## Finding a crystal with a given maximum zone-centre phonon frequency without LO shift among crystals that contain zirconium

This search covers 13 crystals that contain zirconium. The target maximum zone-centre phonon frequency without LO shift is 521.61 cm⁻¹, with a tolerance of 20.00 cm⁻¹. One candidate at a time is calculated with PBE+D3(BJ), using VASP.

The volume per atom of every candidate is known from earlier calculations. It is shown below.

\begin{tabular}{lr}
\hline
candidate & volume per atom (Å³) \\
\hline
ZrHfSe4 (C2/m) & 24.28 \\
ZrS3 (P2\_1/m) & 20.24 \\
Zr2BrN2Cl (R3m) & 17.87 \\
BaZrI2O2 (P4mm) & 24.56 \\
ZrAsBr (P3m1) & 25.40 \\
ZrPtSe4 (P-3m1) & 22.24 \\
ZrNCl (R-3m) & 17.18 \\
ZrMo2O8 (P-3m1) & 16.11 \\
ZrSeS (P3m1) & 23.08 \\
ZrPtP2Cl2 (Pm) & 20.78 \\
ZrHfCl4F4 (P2) & 22.48 \\
ZrTiBr2N2 (Pmm2) & 19.75 \\
ZrHf2S6 (P-3m1) & 21.61 \\
\hline
\end{tabular}

For crystals that contain zirconium, earlier results link volume per atom and maximum zone-centre phonon frequency without LO shift. When the volume per atom is larger, the maximum zone-centre phonon frequency without LO shift is mostly lower. This guides the search.

1. BaZrI2O2 is the first candidate. It gives a maximum zone-centre phonon frequency without LO shift of 472.51 cm⁻¹.
2. Since the result is too low, the next candidate has a smaller volume per atom. It is ZrHfSe4, whose volume per atom is 24.28 Å³. The calculation gives 237.57 cm⁻¹.
3. The result for ZrHfSe4 moved away from the target. This goes against the rule of thumb. So the volume per atom is not all that counts. The search goes on. Since the result is too low, the next candidate has a smaller volume per atom. It is ZrPtP2Cl2, whose volume per atom is 20.78 Å³. The calculation gives 349.81 cm⁻¹.
4. The value lies below the target. So the next candidate should have a smaller volume per atom. We take Zr2BrN2Cl, whose volume per atom is 17.87 Å³. The result is 603.90 cm⁻¹.
5. By a straight line through the last two results, the target lies near a volume per atom of 18.81 Å³. We take ZrTiBr2N2, whose volume per atom of 19.75 Å³ is closest among those left. It gives 674.77 cm⁻¹.
6. With ZrTiBr2N2, the value moved the wrong way. The rule of thumb does not hold here. The volume per atom alone does not decide the result. We continue. Since the result is too high, the next candidate has a larger volume per atom. It is ZrS3, whose volume per atom is 20.24 Å³. The calculation gives 514.77 cm⁻¹.

The result lies within the tolerance. So this is the crystal sought.